### Crystals of space group C2 with a target effective electron mass: a computational search

We search 14 crystals of space group C2 for an effective electron mass of 1.66 mₑ, allowing a tolerance of 0.06 mₑ. Each candidate is treated individually with SIESTA 5.4.2 at the LDA level. Prior to these calculations, all structures had been relaxed using r2SCAN. Earlier calculations provide the band gap for every candidate, as summarised in the following table.

```
candidate	band gap (eV)
Al3InCu2Au2Te8	0.48
ScGa2In3N6	0.94
AlGa3Cd2Se8	1.45
ZnIn4CdSe8	0.86
ScAl2In3N6	1.71
MgCdSi2As2P2	1.36
YScSi2O7	4.55
Mg2Ag4GeSnSe8	0.32
Cs2GePbO4	2.35
ScIn3Bi2N6	0.45
K2GePbO4	2.76
Li2TaNbO6	3.65
Al3GaCd2Se8	1.73
WSnO5	2.18
```

Within crystals of space group C2, a larger band gap has mostly been found together with a larger effective electron mass in previous results, and this observation informs which candidate is examined next.

We begin with ScAl2In3N6, for which the effective electron mass comes out as 0.20 mₑ. This result is too low, so a crystal with a larger band gap is chosen next: YScSi2O7, with a band gap of 4.55 eV. It gives 1.75 mₑ. This result is too high, so a crystal with a smaller band gap is chosen next: K2GePbO4, with a band gap of 2.76 eV. It gives 1.23 mₑ. With the result too low, Li2TaNbO6 is selected for its larger band gap (3.65 eV). Its calculated value is 1.67 mₑ. This crystal is therefore the one sought, and the search ends after four runs.